The biaxial strain in the (010) plane is adjusted until the in-plane stress of HfO2 (Pnma) lies within 0.8 GPa of 7.0 GPa. Each run uses PBE as implemented in VASP. The available runs cover the settings -2, -1, +1 and +2 %. No other setting can be run.

At −2 %, the result is −10.1 GPa. The value obtained so far was too low. It is known that more stretching needs more tensile stress. The next run therefore used +1 %, on the side this points to. It gave 4.7 GPa. The last step went the right way but not far enough. The next run is at +2 %, further on. It gives 8.9 GPa. No available setting gives a result within the tolerance. The target of 7.0 GPa is bracketed by the neighbouring settings +1 % and +2 %. Of these, +2 % comes closest, with 8.9 GPa. A straight line through the two results meets the target at roughly +1.5 %.